The aim here is to find the strain along [111] under uniaxial stress that gives Si5Sn3 (P-43m) a density of 4.093 g/cm³ within 0.006 g/cm³. All calculations were done with PBEsol in VASP 6.6.1. Only -2.4, -1.2, 0, +1.2 and +2.4 % can be used as settings.

The first run, at 0 %, gives 4.122 g/cm³. I found the value to be too high. As stretching a crystal usually lowers its density, the next setting to try was +2.4 %, and it gave 4.062 g/cm³. Drawing a straight line through the two most recent results puts the target at roughly +1.2 %. The nearest setting I can use is +1.2 %. It gives 4.092 g/cm³. That is close enough to the target of 4.093 g/cm³, and no further runs were needed.